Runs with PBEsol in CP2K 2026.2 are used to pin down the pressure at which the volume per atom of Ge2Sn4Te3Se3 (P2/m) equals 26.136 Å³, to within 0.090 Å³. The set-up allows 0, 1, 2 and 4 GPa only, so any answer has to come from one of these.

We begin at 0 GPa, which gives 27.937 Å³. Current result too high. Physically, pressure lowers the volume per atom. That points towards 2 GPa, which returns 26.961 Å³. Drawing a straight line through the last two points puts the target near 3.7 GPa. We run the nearest available setting, 4 GPa, and get 26.139 Å³. That is near enough to 26.136 Å³. Search finished after three runs.